At what share of Sr replaced by Ba does the mean nearest-neighbour distance of SrZrO3 (Pnma) reach 2.2544 Å, within 0.0040 Å? We answer this with SevenNet-l3i5 calculations in SevenNet. Only 0, 25, 50, 75 and 100 % can be used as settings for the runs.

At 50 % the result is 2.2288 Å.

The value lies below the target, so a second point at 0 % was calculated to fix the direction. It gives 2.2078 Å.

This went in the wrong direction. Turning to the other side, the run at 100 % gives 2.2809 Å.

A straight line through the last two runs reaches the target at about 64 %. The nearest available setting is 75 %, which gives 2.2534 Å.

With 2.2534 Å at 75 %, the target of 2.2544 Å is met after four runs.